We calculate the lattice parameter c of AlBPN (P-6m2) with PBEsol+D3(BJ) in GPAW at several values of the share of Al replaced by Ga until it equals 6.23 Å within 0.01 Å. Only the settings 0, 33.3, 66.7 and 100 % are available for runs.

The run at 100 % comes out at 6.37 Å. With the extreme setting the value is too high, which leaves settings on one side only. 33.3 % comes next and gives 6.28 Å.

Still short of the target, so the next run goes further, to 0 %, and gives 6.23 Å. This lies within the tolerance. Done after three runs.